Search over share of N replaced by C for a chosen volume per atom of TaN (WC type)

Calculations with r2SCAN in VASP are used to find the share of N replaced by C at which TaN (WC type) has a volume per atom of 11.02 Å³, within 0.04 Å³. Calculations can be performed at 0, 33.3, 66.7 and 100 % only.

The first run, at 66.7 %, gives 11.27 Å³.

With one result too high and no direction known, the next run goes to 0 %. It gives 10.82 Å³.

The linear estimate from the last two runs is about 30 %. The run at 33.3 %, the closest available setting, gives 11.02 Å³.

That lies within the tolerance, which ends the search.